The target is a volume per atom of 23.339 Å³ for Ga7Sb3P4 (R3m), within 0.050 Å³. We calculate with PBEsol in VASP to locate the biaxial strain in the (11-20) plane that gives it. Runs are available at -1.5, -0.75, 0, +0.75 and +1.5 % and at no other setting.

The first run, at 0 %, gives 23.559 Å³.

The value so far is too high. Since stretching a crystal usually gives it more volume, the search moves to -0.75 %, which gives 23.312 Å³. The value is close enough to the target, so the search concludes after two runs.